The question was at which biaxial strain in the (100) plane the band gap of Ga2SeS2 (Imm2) would reach 1.312 eV, within 0.009 eV, and we answered it with HSE06@PBE calculations in GPAW. All the crystal structures had been relaxed beforehand with PBE, and those were the structures the calculations used. Only the settings -1.2, 0, +1.2 and +2.4 % are admissible for the calculations.

At 0 %, the starting point, the calculation gave 1.378 eV. That was too high, and from one run we could not tell which way to move, so we ran a second one at +1.2 %. It gave 1.339 eV.

We drew a straight line through the last two points, which hit the target near +2.0 %. We ran at +2.4 %, the closest setting we had, and got 1.295 eV. We ran out of settings without a match. The neighbouring settings +1.2 % and +2.4 % bracketed 1.312 eV, yet both results missed the tolerance. Of the two, +2.4 % came closest, at 1.295 eV. Drawing a straight line between them put the target at roughly +1.9 %.

To keep track, we put all of those runs into one table, in the order we ran them.

```
strain (%)  band gap (eV)
0                   1.378
1.2                 1.339
2.4                 1.295
```